The task is to find the share of Nb replaced by V at which NbB2 (P6/mmm) has a lattice parameter a of 2.9925 Å, within 0.0060 Å. I use PBE in ABINIT for the calculations. Keep in mind that the calculations cover just 0, 33.3, 66.7 and 100 %. Values in between were not computed.

I begin with 0 %, which yields 3.1071 Å. My first run already used a setting at one end of the range, and its value came out too high. That leaves only settings on one side, so I try 66.7 % next. It gives 3.0370 Å.

I moved in the right direction but fell short, so the next run is at 100 %, further on. It gives 2.9948 Å. That is close enough to 2.9925 Å, and the search ends.